At which biaxial strain in the (111) plane does MnAu (CsCl type) reach a density of 12.57 g/cm³, within 0.03 g/cm³? We answer this with SevenNet-l3i5 calculations in SevenNet. Only the settings -3, -1.5, 0, +1.5 and +3 % are available for runs.

We start at 0 % and obtain 12.43 g/cm³. It is known that stretching a crystal usually lowers its density. As the current value is too low, the search moves to -3 % and obtains 12.74 g/cm³. A straight line through the last two runs reaches the target at about -1.4 %. The nearest available setting is -1.5 %, which gives 12.59 g/cm³. Since this falls within the tolerance, no further run is needed.